## Locating the biaxial strain in the (001) plane that yields a desired volume per atom for NbC (rock salt)

Using LAMMPS 22 Jul 2025 with MEAM, we search for the biaxial strain in the (001) plane that brings the volume per atom of NbC (rock salt) to 12.166 Å³ within 0.020 Å³. Calculations are available only at 0, +0.75, +1.5 and +2.25 %.

We start at 0 % and obtain 11.852 Å³. +1.5 % is chosen next because the value is too low and stretching a crystal usually gives it more volume. This run gives 12.060 Å³. Drawing a straight line through the last two results points to about +2.26 %. The run at +2.25 %, closest to this, gives 12.168 Å³. The result is close enough to the target of 12.166 Å³, so no further runs are needed.

The runs, in the order carried out, are collected in the following table.

| strain (%) | volume per atom (Å³) |
|---|---|
| 0 | 11.852 |
| 1.5 | 12.060 |
| 2.25 | 12.168 |